### Which of the crystals of space group P4/mmm has the wanted longitudinal speed of sound

Which of these 9 crystals of space group P4/mmm comes to a longitudinal speed of sound of 5.73 km/s, within 0.10 km/s? Each is calculated in turn with PBEsol using the unnamed plane-wave code.

For each candidate, the volume per atom is already known from previous calculations:

| candidate | volume per atom (Å³) |
|---|---|
| TiAg3 | 16.5 |
| Al3Cu | 14.7 |
| HfV3N4 | 9.4 |
| La2CuAu | 24.3 |
| Y2ZnPt | 21.2 |
| TaAl3Ni2 | 13.2 |
| Al2CuRu | 13.0 |
| TiTa4Mo5 | 16.1 |
| ZrNbV2N4 | 10.0 |

Within crystals of space group P4/mmm, earlier results link a larger volume per atom to a lower longitudinal speed of sound in most cases. This points the search to the next candidate.

We begin with HfV3N4. Its longitudinal speed of sound comes out as 7.70 km/s.

The result is above the target. We turn to Al3Cu, whose volume per atom is larger at 14.7 Å³, and obtain 6.45 km/s.

A straight line through the last two results puts the target at a volume per atom of about 17.8 Å³. Of the remaining candidates, TiAg3 comes nearest, with 16.5 Å³, and it gives 4.26 km/s.

Based on a straight line through the last two values, the target lies at a volume per atom of approximately 15.3 Å³. The closest candidate not yet calculated is TiTa4Mo5, at 16.1 Å³, and its result is 4.96 km/s.

No crystal meeting the condition was found in four runs. Taken together with the guiding rule, the results narrow the wanted volume per atom to the interval between 14.7 Å³ and 16.1 Å³. The untried candidates all lie outside it, so the search ends. The closest value obtained was 6.45 km/s, for Al3Cu.